Our question concerns Al2PBr (P-6m2): what pressure brings its volume per atom to 25.2 Å³, give or take 0.3 Å³? To find out, we run rev-vdW-DF2 calculations in Quantum ESPRESSO. Keep in mind that runs are available only at 0, 2, 4 and 8 GPa, so the answer has to be one of these values.

As a starting point we take 0 GPa, and the result is 25.9 Å³. Since the value is too high and pressure lowers the volume per atom, there is no need to test settings on the other side. The next run, at 4 GPa, produces 23.3 Å³. Fitting a straight line through the last two runs, we expect the target at about 1.1 GPa, so the next run is at 2 GPa, the nearest possible setting. It gives 24.4 Å³. No available setting meets the target of 25.2 Å³. It lies between the results for the neighbouring settings 0 GPa and 2 GPa, yet both miss it by more than the tolerance allows. Of these, 0 GPa comes closest with 25.9 Å³, while linear interpolation between them places the target at roughly 0.9 GPa.